I searched for the isotropic strain at which the calculated minimum direct gap of KTaO3 (cubic perovskite) equals 2.77 eV within 0.01 eV. All runs used PBEsol in the unnamed code. Only a fixed set of settings could be run, namely -3, -2.4, -1.2, -0.6 and 0 %.

At -3 %, the first calculation yielded 2.85 eV. At the extreme setting used first, the result came out too high. This left settings on one side only, and the following run, at -1.2 %, gave 2.80 eV. A straight line through the last two runs reaches the target at about -0.12 %. The nearest available setting is 0 %, and it gave 2.74 eV. A linear estimate from the last two results puts the target near -0.60 %. I used the closest available setting, -0.6 %, which gave 2.77 eV. This falls within the tolerance, and the search was complete.